We look for the biaxial strain in the (10-10) plane that brings the density of Ti2C (R-3m) to 4.63 g/cm³, allowing a deviation of 0.01 g/cm³. The runs are MACE-MPA-0 calculations carried out in MACE 0.3.16. Calculations are available only at -1.5, -1, -0.5 and 0 %, so the answer has to be chosen from among these settings.

We begin at 0 % and obtain 4.53 g/cm³. The result up to now is too low. It is known that stretching a crystal usually lowers its density, so the setting should be changed in that sense, and we therefore try -0.5 %, obtaining 4.56 g/cm³.

A straight line through the last two runs reaches the target at about -1.67 %. The nearest available setting is -1.5 %, which gives 4.63 g/cm³. The result agrees with 4.63 g/cm³ to within the tolerance, and no further runs are needed.